The aim here is to find the shear strain between [110] and [001] at which Si (diamond) attains a band gap of 4.01 eV, to within 0.02 eV. The answer comes from calculations with CAM-B3LYP, run in VASP. Calculations are available only at the following settings: 0, +1.8, +3.6 and +5.4 %.

The search begins at +3.6 %, where the result is 3.77 eV. The value falls short of the target. Since one point alone gives no direction, a further run follows at +1.8 %, yielding 3.91 eV. A straight line through the previous two results meets the target at approximately +0.5 %. Running at the nearest available setting, 0 %, gives 4.00 eV. This meets the target within the tolerance, and three runs were needed in all.